Our goal is to find, among 11 crystals of four elements, a crystal with an elastic constant C11 of 55.8 GPa, to within 7.0 GPa. The elastic constant C11 is calculated with WC in SIESTA 5.4.2, one candidate at a time.

Earlier calculations give us the formation energy of every candidate, as listed here:

| candidate | formation energy (eV/atom) |
|---|---|
| CdHgSeS (P3m1) | −0.4237 |
| Ga3CuP2Te2 (P-4m2) | −0.2371 |
| KLiNb2O6 (R3) | −2.6546 |
| Ba2ZrPbO6 (P4/mmm) | −2.6686 |
| Ba2TiPbO6 (Fm-3m) | −2.6671 |
| Mg2HgTe2Se (P3m1) | −0.6987 |
| Li2HgSiSe4 (I-42m) | −0.7723 |
| Cd2PbSe2S (P-3m1) | −0.5703 |
| MgHgPb2As4 (I-4) | 0.0050 |
| ScInCu2O4 (P-3m1) | −1.8539 |
| Ba2CaB2O6 (R-3m) | −3.0349 |

Earlier results give a useful rule for crystals of four elements: where the formation energy is higher, the elastic constant C11 is mostly lower. We let this guide the choice.

We start with KLiNb2O6, and its elastic constant C11 comes out as 158.4 GPa. Too high. Mg2HgTe2Se, whose formation energy is −0.6987 eV/atom, is higher in formation energy and gives 65.2 GPa. A straight line through the two latest results crosses the target at a formation energy of about −0.5014 eV/atom. So we pick Cd2PbSe2S, with −0.5703 eV/atom, and get 107.1 GPa. That went the wrong way: Cd2PbSe2S took us away from the target. The formation energy is only a rough guide. Since the value is too high, we pick MgHgPb2As4 with its higher formation energy (0.0050 eV/atom) and obtain 57.4 GPa. This result is close enough to 55.8 GPa, which makes it the crystal we were after.